## Matching a set value of minimum direct gap in a screen of crystals that contain nitrogen

The question addressed was which of 11 crystals that contain nitrogen attains a minimum direct gap of 3.1 eV, within 0.1 eV. The minimum direct gap was calculated successively for single candidates, using PBEsol0 with VASP 6.6.1. All structures had been relaxed previously, using PBEsol.

Known values of the mean atomic mass for the candidates are listed as follows.

| candidate | structure | mean atomic mass (u) |
|---|---|---|
| YScAl2N4 | Pmm2 | 30.5 |
| ScGaInN3 | P3m1 | 45.3 |
| ScGaB2N4 | P-42m | 24.0 |
| InN | wurtzite | 64.4 |
| Ga4InN5 | I-4 | 46.4 |
| YSc2AlN4 | P4/mmm | 32.7 |
| Al7As2P3N2 | Cm | 32.8 |
| Ga7As2P3N2 | Cm | 54.2 |
| Ge3N4 | P6_3/m | 39.1 |
| YGa4InN6 | P3m1 | 47.2 |
| AlN | wurtzite | 20.5 |

Since, for crystals that contain nitrogen, a higher mean atomic mass has mostly been accompanied by a smaller minimum direct gap in earlier results, candidates are chosen with this in view. AlN was calculated first, yielding a minimum direct gap of 6.2 eV. A result above the target was obtained, so YGa4InN6 was selected, having a higher mean atomic mass of 47.2 u. The calculation gave 2.5 eV. A linear estimate from the last two results placed the target at a mean atomic mass of about 42.9 u. The nearest candidate left was ScGaInN3 (45.3 u), which gave 3.7 eV. The value exceeds the target. Accordingly, Ga4InN5, whose mean atomic mass is higher at 46.4 u, was calculated next and yielded 3.1 eV. The target of 3.1 eV is met by Ga4InN5, with 3.1 eV. The search required four runs.